I want to find the biaxial strain in the (001) plane at which the volume per atom of HfTiSi2O8 (I-4m2) reaches 10.663 Å³, within 0.030 Å³, using PET-OMat-S calculations in UPET. Runs are possible at -2.4, -1.2, 0, +1.2 and +2.4 % and at no other setting.

Run 1 at 0 %: 10.503 Å³. Result is too low. From physics, stretching a crystal usually gives it more volume. Next I ran +1.2 %, and it gave 10.676 Å³. This is within tolerance, so the search ends after two runs. Interpolated between the runs, the setting for exactly 10.663 Å³ is about +1.11 %.